Goal: find the thickness of a film with (101) faces that gives PdPt (P4/mmm) a mean nearest-neighbour distance of 2.714 Å, to within 0.001 Å. Method: PBEsol in the unnamed plane-wave code. The available settings are 6.7, 9, 11.2 and 13.5 Å. No other values can be run.

First run: 9 Å. Result: 2.721 Å. Too high. With one point the direction is unclear. A second run at 13.5 Å gives 2.733 Å. That step went the wrong way. A run on the other side, at 6.7 Å, gives 2.714 Å. This meets the target of 2.714 Å. The search took three runs.